AgW3 (Cmmm): finding the pressure that gives the wanted mean nearest-neighbour distance

I want to know at which pressure the mean nearest-neighbour distance of AgW3 (Cmmm) reaches 2.730 Å, within 0.001 Å. I answer this with CHGNet 0.3.0 calculations in the chgnet package. The available runs cover 0, 1.5, 3 and 4.5 GPa and nothing in between.

The run at 0 GPa comes out at 2.733 Å. With the value too high, I used what is known from physics: pressure usually brings the atoms closer together. That pointed me to 3 GPa, and the run gave 2.727 Å. From a straight line through the last two runs I expect the target near 1.5 GPa, so I go to 1.5 GPa, the closest available. The result is 2.730 Å. This lies close enough to the target of 2.730 Å, and I stopped after three runs.